The pressure at which Ga3AlAs4 (Amm2) reaches a target minimum optical phonon frequency

At which pressure does the minimum optical phonon frequency of Ga3AlAs4 (Amm2) come to 53.2 cm⁻¹? We accept results within 0.6 cm⁻¹. The calculations use PBE in GPAW. The runs are limited to 0, 2, 4, 6 and 8 GPa.

At 0 GPa, the first run gives 58.4 cm⁻¹.

The search started at one end of the range, and the result was too high. That leaves only the settings on one side. I chose 4 GPa for the next run. The result was 53.5 cm⁻¹. This is within the tolerance of the target, so the search ends.